For Ge2SeS (Pmn2_1), we search for the pressure that yields a band gap of 0.87 eV within 0.02 eV, running optB88-vdW calculations in SIESTA 5.4.2. We restrict the runs to 0, 1.5, 3 and 4.5 GPa, and no intermediate settings are computed.

The first run, at 0 GPa, gives 1.02 eV. With the first run at the edge of the range and its value too high, every remaining candidate lies on one side. The search turns to 1.5 GPa and obtains 0.86 eV. This meets the target of 0.87 eV within the tolerance, so no further runs are needed.